The question in this section is which of 15 crystals that contain zinc has a density of states near the Fermi level of 0.736 states/eV per atom, to within 0.030 states/eV per atom. The density of states near the Fermi level was calculated one candidate at a time with rSCAN in VASP. Before these calculations, the structures were relaxed using a different method, PBEsol.

The following table lists the known mean atomic mass of each candidate.

| candidate | structure | mean atomic mass (u) |
|---|---|---|
| Zn5In3 | P3m1 | 84 |
| ZnNiSb | half-Heusler | 82 |
| Zr6ZnNi | Pm-3 | 84 |
| Zn3Pd3GeSn | Pm | 88 |
| NbZnNi2 | P4/mmm | 69 |
| Hf2ZnCuSi4 | P-4m2 | 75 |
| ZnBe3TeO3 | Pm | 34 |
| ZnCoTe2 | P-3m1 | 95 |
| La2VZnO6 | P4/mmm | 49 |
| Zn3Au3GeSn | Pm | 122 |
| ZrTaZnIr | P4mm | 132 |
| Zn4CuAs3 | P-6m2 | 69 |
| La2NbZnO6 | P4/mmm | 53 |
| Sc2ZnAuGe2 | Pmm2 | 83 |
| ZrTaZnPt | P4mm | 133 |

Among crystals that contain zinc, previous results show that the density of states near the Fermi level is mostly higher where the mean atomic mass is higher, so the choice was guided by the mean atomic mass.

I began with Zn5In3, which gives 0.359 states/eV per atom. As this is too low, a crystal with a higher mean atomic mass was needed, and ZrTaZnIr, at 132 u, gives 0.762 states/eV per atom. This lies close enough to the target of 0.736 states/eV per atom, so the search ended with this crystal after two runs.